### Determination of the biaxial strain in the (100) plane required for a target volume per atom in TaNbNi6 (Pmm2)

The aim was to identify the biaxial strain in the (100) plane at which TaNbNi6 (Pmm2) has a volume per atom of 12.271 Å³, within 0.020 Å³. To this end, SevenNet-l3i5 calculations were carried out with SevenNet 0.13.0. The search is limited to the values -1.5, -0.75, 0, +0.75 and +1.5 %, at which calculations can be performed.

A first run at +0.75 % gave 12.443 Å³. The value obtained so far was too high. Since stretching a crystal usually gives it more volume, the search moved to −0.75 %, which gave 12.272 Å³. This result agrees with the target within the tolerance, so that no further runs were required.